At which share of Fe replaced by Co does the maximum atomic spin moment of Fe3NiB2 (Fmm2) reach 1.89 μB, within 0.01 μB? Calculations with PBEsol in GPAW 26.7.0 answer this. The settings open to calculation are 0, 33.3, 66.7 and 100 %, and no others.

At 33.3 % the result is 1.93 μB. Too high. With one run the direction is unknown, so a second run is made at 100 %: 0.76 μB.

Since the target falls between the results at 33.3 % and 100 %, the next run is at 66.7 %: 1.86 μB. No setting meets the tolerance. The target of 1.89 μB lies between the results for the neighbouring settings 33.3 % and 66.7 %, but neither is close enough. The closer is 66.7 %, with 1.86 μB. A straight line between the two reaches the target at about 52 %.